Finding the biaxial strain in the (001) plane that gives Rb2MnTe2 (Ibam) a chosen volume per atom

The volume per atom of Rb2MnTe2 (Ibam) is to be brought to 37.471 Å³, within 0.060 Å³, by a suitable choice of biaxial strain in the (001) plane. The calculations use PBEsol in GPAW 26.7.0. Calculations can be run only at the settings -2.25, -1.5, -0.75 and 0 %, so the answer has to be taken from among these values.

A first run is made at -2.25 %. It gives 37.081 Å³.

It is known that stretching a crystal usually gives it more volume. As the value obtained so far is too low, the search moves to -0.75 %, and the result there is 37.902 Å³.

A linear estimate from the last two results places the target near -1.54 %, so the next run is at -1.5 %, the closest setting. It gives 37.489 Å³.

The target, 37.471 Å³, is reached within the tolerance, so the search ends.